### Finding a crystal with a given formation energy among crystals of space group I4/mmm that contain hydrogen

Which of 9 crystals of space group I4/mmm that contain hydrogen has a formation energy of -0.60 eV/atom, within 0.01 eV/atom? Calculations in UPET with PET-OMat-S answer this, one candidate after another. We already have the mean nearest-neighbour distance of each candidate from earlier calculations. The values are as follows.

| candidate | mean nearest-neighbour distance (Å) |
|---|---|
| K2PtH4 | 2.002 |
| Rb5H4Cl | 2.935 |
| TiH2 | 1.916 |
| ZrH2 | 2.084 |
| HfH2 | 2.049 |
| Mg3H2Cl4 | 2.147 |
| Na2PdH4 | 1.894 |
| Li2PdH4 | 1.809 |
| Ag2PdH4 | 1.867 |

Earlier results for crystals of space group I4/mmm that contain hydrogen help here. In them, mean nearest-neighbour distance and formation energy mostly move in opposite directions. The choice of candidate follows from this. The first crystal tried is K2PtH4. The result is -0.43 eV/atom. The result is too high. The search moves to a larger mean nearest-neighbour distance. The next candidate is Mg3H2Cl4, at 2.147 Å. It yields -1.29 eV/atom. A linear estimate suggests a mean nearest-neighbour distance of about 2.031 Å. No remaining candidate is closer to this than HfH2, at 2.049 Å. The calculation gives -0.51 eV/atom. A straight line through the last two results puts the target at a mean nearest-neighbour distance of about 2.060 Å. Among the remaining candidates, ZrH2 comes nearest, at 2.084 Å. It gives -0.60 eV/atom. The value meets the target of -0.60 eV/atom. The search ends with this crystal.